Task: find the share of Cd replaced by Mg that gives ZnCd3Te4 (Cm) a band gap of 1.02 eV, within 0.05 eV. The answer comes from PBEsol calculations done in GPAW. Only 0, 33.3, 66.7 and 100 % are possible as settings for the runs.

A first run at 100 % gives 1.64 eV. The first run used a setting at one end of the range, and its result was too high. Only settings on one side of it remain. The next run uses 66.7 % and gives 1.39 eV. The value moved toward the target without reaching it. The next run is further along, at 33.3 %, and gives 1.03 eV. That lies within the tolerance around the target of 1.02 eV. The search stops here.